## Finding the biaxial strain in the (001) plane that gives MnFe2Ni5Pd4 (Pmm2) the wanted in-plane stress

Problem: at which biaxial strain in the (001) plane does the in-plane stress of MnFe2Ni5Pd4 (Pmm2) reach 2.36 GPa, to within 0.50 GPa? We answer this with PBEsol calculations in the unnamed plane-wave code. Keep in mind that calculations are available only at -2, -1, +1 and +2 %, so the answer has to be one of these settings.

The calculation at −1 % comes out at −2.73 GPa. So far the result is too low. Recall that more stretching needs more tensile stress. Following that, we try +2 % next and obtain 4.66 GPa. Drawing a straight line through the last two results, we expect the target at about +1.1 %. The nearest setting we can use is +1 %, and it gives 2.50 GPa. This is within the tolerance, so the search stops here.

The following table gathers every run from the steps above, in the order they were made.

```
strain (%),in-plane stress (GPa)
-1,-2.73
2,4.66
1,2.50
```